Calculations with rVV10 in the unnamed plane-wave code were used to find at which pressure the density of VFeP2S6 (C2) came to 3.360 g/cm³, within 0.010 g/cm³. The settings open to the runs were limited to 0, 1, 2, 3 and 4 GPa.

A first run was made at 0 GPa, giving 3.077 g/cm³. The last value was too low. The next setting, 2 GPa, was taken from the side indicated by the fact that pressure raises the density, and the run gave 3.234 g/cm³.

A linear estimate from the last two runs put the target at about 3.6 GPa, so the next run was at 4 GPa, the closest setting available. It gave 3.355 g/cm³. This met the target within the tolerance. In all, three runs were made.